# Shear strain between [100] and [001] and the mean nearest-neighbour distance of WSiGe (I4mm)

The question addressed here is at which shear strain between [100] and [001] the mean nearest-neighbour distance of WSiGe (I4mm) comes to 2.645 Å, allowing a deviation of 0.001 Å. Calculations with PBE, run in GPAW 26.7.0, are used to answer it. The settings available for runs are 0, +1.12, +2.25 and +3.38 %, and each run uses exactly one of them.

The initial run is made at +3.38 % and gives 2.634 Å. The search began at one end of the settings, where the result turned out too low. Only one direction was left open after that, and the following run, at +2.25 %, gave 2.640 Å. According to a linear estimate based on the last two runs, the target is reached at about +1.3 %. The nearest available setting is +1.12 %, where the result is 2.646 Å. With this the search was complete, since the result is within the tolerance.